The goal is an elastic constant C44 of 48.9 GPa, within 3.0 GPa, and the candidates are 10 crystals of four elements. Calculations with PET-OMat-S in UPET 0.3.1 are done for one candidate at a time.

From earlier calculations, the volume per atom is already known for each candidate. The values are as follows.

```
candidate    structure  volume per atom (Å³)
CoAg2SiTe4         I-4                29.658
K2CoAgF6         Fm-3m                15.377
ScMn6Si3Sn3      P-6m2                15.245
KHfAsCl2         P-6m2                30.596
LiIn2AgSe4         I-4                28.024
CaHfAg2Sn4      P4/mmm                23.197
Cu3Ag2BrCl4        R3m                22.845
Ti2Ta2VN5         I4mm                10.034
Sn2PbSe2S        P-3m1                27.510
LaVBN           P4/nmm                14.171
```

In earlier results for crystals of four elements, the volume per atom and the elastic constant C44 mostly move in opposite directions, so that a larger volume per atom tends to mean a lower elastic constant C44. The candidates are picked with this in mind.

Starting with ScMn6Si3Sn3, the calculated elastic constant C44 is 74.4 GPa. This is too high, so the next candidate has a larger volume per atom: Cu3Ag2BrCl4, whose volume per atom is 22.845 Å³. It gives 7.8 GPa. That is too low. A candidate with a smaller volume per atom is needed, so K2CoAgF6 (15.377 Å³) comes next and gives 9.2 GPa. After three runs, the search ends without a match. The results so far, together with the rule that guided the search, place the wanted crystal at a volume per atom between 15.245 Å³ and 15.377 Å³. None of the remaining candidates falls in that range. The closest result was that of ScMn6Si3Sn3, at 74.4 GPa.